Choosing the strain along [010] under uniaxial stress that gives BaSb2 (P2_1/m) a target transverse strain

The strain along [010] under uniaxial stress is varied until the transverse strain of BaSb2 (P2_1/m) lies within 0.10 % of 0.53 %. The transverse strain is obtained with PET-MAD-S 1.6 in UPET 0.3.1. Only the settings -3, -1.5, +1.5 and +3 % are available for calculation.

At +3 %, the first run yields −0.93 %.

The last result was too low. The relevant physical fact is that a crystal that is stretched in one direction usually shrinks across it. Accordingly, −1.5 % was chosen next. This run gave 0.50 %.

The deviation from 0.53 % is within the tolerance. In total, the search took two runs.